Searching among films that contain tin for a given work function

One at a time, 16 films that contain tin are calculated with PBE in Quantum ESPRESSO 7.5 until one has a work function of 5.670 eV, within 0.070 eV. The mean nearest-neighbour distance of the candidates, taken from earlier calculations, is listed below.

```
candidate            crystal structure                    film  mean nearest-neighbour distance (Å)
Sn3N4(0001)                     P6_3/m                   8.7 Å                                2.031
Li5Sn2(0001)                      R-3m                   6.6 Å                                2.715
Ge3SnPb2(100)                    I-4m2                   6.7 Å                                2.772
Pt6Si3GeSn2(100)                     –  8 Å, Sn at the surface                                2.491
La2Au2SnAs(11-20)                P-6m2                   4.7 Å                                2.888
PtSn4(001)                        Ccce                   9.8 Å                                2.728
InSn(110)                       P4/mmm                  11.7 Å                                3.168
Sn3Te2(010)                     P2_1/m                   8.1 Å                                2.912
Nb3Mn3Sn2As4(10-10)                  –  9 Å, Sn at the surface                                2.541
SnPbBi2(11-20)                    P3m1                  10.1 Å                                3.116
Ti3Sn3S2O10(010)                     –  10 Å, S at the surface                                2.053
CuAuSn(001)                     I4/mmm                   6.5 Å                                2.742
AuPdSn2(11-20)                   P-3m1                   4.2 Å                                2.728
AuSn4(110)                        Ccce                   8.7 Å                                2.846
Cu3Sn(0001)                   P6_3/mmc                   8.6 Å                                2.641
SnPb4Se5(100)                   I4/mmm                   6.6 Å                                2.872
```

In earlier results for films that contain tin, mean nearest-neighbour distance and work function mostly move in opposite directions, a larger mean nearest-neighbour distance coming with lower values of work function. The next candidate is chosen accordingly. First comes InSn(110), which gives 3.995 eV. That is too low, so a crystal with a smaller mean nearest-neighbour distance comes next: Pt6Si3GeSn2(100), with 2.491 Å. It gives 4.298 eV. Too low. Moving to a smaller mean nearest-neighbour distance, the next candidate is Sn3N4(0001) (2.031 Å), which yields 5.719 eV. That meets the target of 5.670 eV, and the search stops after three runs.